### Choice of share of Be replaced by Zn for a target mean nearest-neighbour distance in BeO (wurtzite)

For BeO (wurtzite), the mean nearest-neighbour distance is to be brought to 1.996 Å, within 0.020 Å, by choice of share of Be replaced by Zn. Each run is a calculation with MACE-MPA-0 in MACE. The set of settings for which results can be obtained is limited to 0, 16.7, 50, 83.3 and 100 %.

At 16.7 %, the first run yields 1.685 Å.

The value lies below the target. With only one run, the direction is unknown, so 50 % is tried next. It yields 1.744 Å.

The step was in the right direction but too small. At 100 %, further along, the value is 2.003 Å.

The result lies within the tolerance, and the search stops here, after three runs.

Interpolation places exactly 1.996 Å at roughly 98.6 %.